# Finding the right strain along [001] under uniaxial stress for a chosen band gap in SrTi2PbO6 (I-42m)

For SrTi2PbO6 (I-42m), the aim is a band gap of 1.87 eV, within 0.01 eV. The question is what strain along [001] under uniaxial stress gets there, and PBE calculations in SIESTA answer it. Runs are possible at 0, +1, +2 and +3 %, and at no other settings.

A first calculation is made at +2 %. It returns 1.81 eV. This lies below the target. A second run at 0 % is needed to find the direction, and it gives 1.91 eV. A straight line through the last two runs reaches the target at about +0.8 %. The nearest available setting is +1 %, which gives 1.86 eV. Close enough: the search is complete.

Here are all of those runs side by side, in the order in which they were carried out.

| strain (%) | band gap (eV) |
|---|---|
| 2 | 1.81 |
| 0 | 1.91 |
| 1 | 1.86 |